## Tuning the volume per atom of Cd5Hg3Te8 (Pm) by biaxial strain in the (010) plane

For Cd5Hg3Te8 (Pm), the biaxial strain in the (010) plane is sought at which the volume per atom equals 33.38 Å³ to within 0.10 Å³. The runs use Stillinger-Weber in LAMMPS. Calculations can be done at -3, -1.5, 0, +1.5 and +3 % and at no other setting.

The first value, obtained at -3 %, is 32.78 Å³. It is known that stretching a crystal usually gives it more volume. With the current value too low, the search continues at -1.5 %, which yields 33.32 Å³. With this value the target of 33.38 Å³ is met, and no further run is needed.